Sought: the biaxial strain in the (001) plane that gives Ta3NbC4 (Pm-3m) a density of 12.585 g/cm³ ± 0.030 g/cm³. Method: PBE. Program: the unnamed code. Calculations are available only at 0, +0.8, +1.6 and +2.4 %.

The first run, at 0 %, gives 12.640 g/cm³. It is known that stretching a crystal usually lowers its density. As the value so far is too high, the search continued with +1.6 %. The result was 12.357 g/cm³. The target lies between the results at 0 % and +1.6 %, so the next run is at +0.8 %, between the two. It gives 12.503 g/cm³. Neither 0 % nor +0.8 % gives a result within the tolerance, although the target 12.585 g/cm³ lies between their results and no setting lies between them. The better of the two is 0 %, at 12.640 g/cm³. The linear estimate for the target is about +0.32 %.